### Finding the share of Mg replaced by Zn at which MgO (rock salt) reaches a target density

The question is at what share of Mg replaced by Zn the density of MgO (rock salt) equals 5.942 g/cm³, give or take 0.200 g/cm³. Each run is a SevenNet-l3i5+D3(BJ) calculation in SevenNet. The available settings are 0, 25, 50, 75 and 100 %, and no others.

A first run at 100 % comes out at 6.785 g/cm³. We started at the end of the range, and the result came out too high. That leaves settings on one side only. Next is 75 %, which gives 6.010 g/cm³. That is within the tolerance, so the search stops here.